Screening crystals of space group F-43m that contain oxygen by band gap

Which of 15 crystals of space group F-43m that contain oxygen has a band gap of 1.266 eV, within 0.100 eV? Candidates are calculated one at a time with WC using FLEUR. The input structures had been relaxed with PBEsol.

The table below gives the known mean atomic mass of every candidate.

```
candidate   mean atomic mass (u)
SrCaScReO6                  45.5
NaHfTiBiO6                  55.4
KCaZrNbO6                   35.9
BaNaZrBiO6                  55.7
MgIn4CdO8                   51.7
KCaZrBiO6                   47.5
HfTiSnPbO6                  64.8
MgAl4CdO8                   26.6
MgSc4CdO8                   31.8
TiCO4                       20.6
KCaZrTaO6                   44.7
TiGeO4                      30.7
MgZnAl4O8                   23.3
ZnIn4CdO8                   54.6
KHfTiBiO6                   57.0
```

Candidates are chosen with one trend in mind. In earlier results for crystals of space group F-43m that contain oxygen, those with a higher mean atomic mass mostly show a smaller band gap.

For BaNaZrBiO6, the first candidate, the band gap is 1.448 eV.

The value is too high. The next crystal, KHfTiBiO6, has a higher mean atomic mass of 57.0 u. The result is 1.233 eV.

This matches the target of 1.266 eV within the tolerance. The search ends with this crystal.